At which pressure does the mean nearest-neighbour distance of CdHgPBr (Pmm2) come to 2.508 Å? The tolerance is 0.003 Å. Runs are done with PBEsol in VASP. Calculations can be done for 0, 2, 4, 6 and 8 GPa and for no other settings.

Run 1, at 0 GPa: 2.532 Å. Pressure usually brings the atoms closer together. The value so far is too high. So 2 GPa is tried next. It gives 2.506 Å. This is close enough. The search is complete after two runs. Interpolation between the runs puts exactly 2.508 Å at about 1.85 GPa.